Searching among crystals that contain rhenium for a crystal with a set maximum zone-centre phonon frequency without LO shift

Which of 9 crystals that contain rhenium has a maximum zone-centre phonon frequency without LO shift of 331.3 cm⁻¹, within 2.0 cm⁻¹? I calculate the maximum zone-centre phonon frequency without LO shift with rVV10 in the unnamed code, one candidate at a time. For each candidate, the bulk modulus from earlier calculations is:

```
candidate	bulk modulus (GPa)
ReTeS (R3m)	46
Li2ReCl6 (R-3)	25
ReWTeS3 (P2_1/m)	47
ReSeS (R3m)	46
ReMoSeS3 (Pm)	50
NbReMo2S8 (P-6m2)	53
Re4Te5S3 (P3m1)	39
ReTeSe (P-3m1)	39
Na2ReCl6 (R-3)	19
```

Among crystals that contain rhenium, a higher bulk modulus has mostly gone with a higher maximum zone-centre phonon frequency without LO shift in earlier results, and this guides my choice. For ReTeS, the first candidate, the maximum zone-centre phonon frequency without LO shift comes out as 353.2 cm⁻¹. Above the target. A crystal with a lower bulk modulus comes next, Re4Te5S3 with 39 GPa, giving 349.3 cm⁻¹. The result is above the target. Next is Li2ReCl6, with a lower bulk modulus of 25 GPa, which gives 334.9 cm⁻¹. Linear estimate from the last two runs: a bulk modulus of about 22 GPa. Of those left, Na2ReCl6 (19 GPa) is nearest and gives 331.6 cm⁻¹. This crystal meets the target, and I end the search.